Which strain along [100] under uniaxial stress brings the density of Li5TaO5 (C2/m) to 4.64 g/cm³, within 0.01 g/cm³? PET-MAD-S 1.6 calculations in UPET 0.3.1 give the answer. Runs are possible only at -1.6, -0.8, 0, +0.8 and +1.6 %.

The first run, at 0 %, gives 4.61 g/cm³. The value so far is too low. Since stretching a crystal usually lowers its density, the next run uses -0.8 %, which gives 4.64 g/cm³. That is close enough to the target of 4.64 g/cm³, and the search stops after two runs.